A search among crystals that contain cadmium for a given band gap

Calculations with LDA in GPAW, one candidate at a time, are to find which of 12 crystals that contain cadmium has a band gap of 0.4 eV within 0.1 eV. The calculations start from structures relaxed earlier with PBEsol. The table gives the known mean atomic mass of each candidate.

| candidate | mean atomic mass (u) |
|---|---|
| MgCdTeS (P3m1) | 74 |
| MgCd2S3 (P3m1) | 58 |
| CeCdPd (P-62m) | 120 |
| ZnCd3Se2S2 (P3m1) | 78 |
| CdHg3Te3Se (R3m) | 147 |
| ZnCdC4S4N4 (I-4) | 29 |
| Na6CdBr8 (Fm-3m) | 59 |
| Cd4TeSe2S (P3m1) | 96 |
| CdPbTeSe (R3m) | 132 |
| Zn3CdSe4 (P-43m) | 78 |
| CdSb2O6 (P-31m) | 50 |
| Cd5PbSe4S2 (Cm) | 96 |

Since earlier results for crystals that contain cadmium mostly pair a higher mean atomic mass with a smaller band gap, the search is steered accordingly. The search starts with CdSb2O6, which gives 1.5 eV. Too high. Moving to a higher mean atomic mass, the next candidate is ZnCd3Se2S2 (78 u), which gives 0.5 eV. After two runs, ZnCd3Se2S2 gives 0.5 eV and so meets the target.